To find the biaxial strain in the (001) plane at which ScAl2InN4 (I-4) attains a volume per atom of 12.73 Å³, within 0.01 Å³, we performed a series of MACE-MPA-0 calculations with MACE. Since runs are possible only at -1, 0, +1 and +2 %, the answer is restricted to these values.

We began at +2 %, where the calculation yields 12.79 Å³. It is known that stretching a crystal usually gives it more volume. As the current result was too high, this pointed to 0 % as the next setting, and the run there gave 12.66 Å³. A straight line through the last two results reaches the target at about +1.1 %. The nearest available setting is +1 %, which gives 12.73 Å³. This is close enough to the target of 12.73 Å³ to fall within the tolerance, which ended the search.